# Choosing the share of Se replaced by S at which Ga2TeSe2 (I4_1md) attains a required lattice parameter c

This section looks for the share of Se replaced by S at which the lattice parameter c of Ga2TeSe2 (I4_1md) comes to 10.213 Å (to within 0.030 Å). The calculations use r2SCAN in VASP. The choice of settings is limited to 0, 25, 50, 75 and 100 %, and no further values can be calculated.

The first run, at 25 %, gives 10.665 Å. The result exceeds the target, but it does not tell us which way to go. A second run at 75 % gives 10.373 Å.

The direction was right, but the step fell short, so we continue to 100 %. The result is 10.217 Å. This is within the tolerance of the target, and the search is complete.